Which of these 8 crystals that contain selenium comes to a maximum atomic spin moment of 6.661 μB within 0.100 μB? Candidates are taken one at a time, with PBE calculations in VASP 6.6.1.

For each candidate, the mean nearest-neighbour distance from previous calculations is listed below.

| candidate | mean nearest-neighbour distance (Å) |
|---|---|
| Mn4Te3Se (P-6m2) | 2.802 |
| MnGa2Se4 (I-42m) | 2.474 |
| GdSeS (P4/nmm) | 2.828 |
| MnNiTeSe (P3m1) | 2.624 |
| VMoSe4 (Cmmm) | 2.476 |
| Fe5CuSe6 (R-3) | 2.463 |
| RbTiSeO (Pmm2) | 2.309 |
| V4SeS7 (R3m) | 2.336 |

Among crystals that contain selenium, a larger mean nearest-neighbour distance has mostly gone with a larger maximum atomic spin moment in earlier results. The search uses this as a guide.

Starting with MnGa2Se4: 4.206 μB. That is too low, so a crystal with a larger mean nearest-neighbour distance is next: MnNiTeSe, whose mean nearest-neighbour distance is 2.624 Å. It gives 3.704 μB. With MnNiTeSe the value moved away from the target rather than towards it, which shows that mean nearest-neighbour distance is not the whole story. The search continues. As the result is below the target, the next candidate should have a larger mean nearest-neighbour distance. GdSeS, at 2.828 Å, comes out at 6.729 μB. This crystal is the one sought, and the search ends.